Here the goal is a minimum direct gap of 2.181 eV, to within 0.090 eV, among 9 crystals with the antifluorite structure. I did the calculations one by one with AM05 in VASP. The table below lists the volume per atom of every candidate, as known from earlier calculations.

| candidate | volume per atom (Å³) |
|---|---|
| Li2S | 15.42 |
| Li2Se | 17.92 |
| K2Se | 38.00 |
| K2O | 21.88 |
| Mg2C | 13.33 |
| Be2C | 6.70 |
| Rb2Se | 43.46 |
| Na2Se | 26.40 |
| Li2O | 8.19 |

For crystals with the antifluorite structure, earlier results show that those with a larger volume per atom mostly have a smaller minimum direct gap, so I used that to guide the choice.

For K2O, my first candidate, the minimum direct gap is 2.426 eV. This is too high, so a crystal with a larger volume per atom is next: Na2Se, with 26.40 Å³. It gives 2.096 eV. This crystal is the one I was searching for.